**Biaxial strain in the (001) plane and the volume per atom of Ni2Pt2Si3Ge (Pm)**

Target: a volume per atom of 13.70 Å³ ± 0.02 Å³ for Ni2Pt2Si3Ge (Pm). Setting varied: biaxial strain in the (001) plane. Method: PBEsol in VASP. Runs are available only at -1.6, -0.8, 0, +0.8 and +1.6 %.

The first run, at -0.8 %, gives 13.64 Å³.

The result so far is too low. Since stretching a crystal usually gives it more volume, the next run uses 0 %, which gives 13.74 Å³. The search ends without a match. Results for -0.8 % and 0 %, adjacent settings, lie on either side of 13.70 Å³, both outside the tolerance. The nearest is 0 % at 13.74 Å³. Interpolating linearly gives about -0.32 %.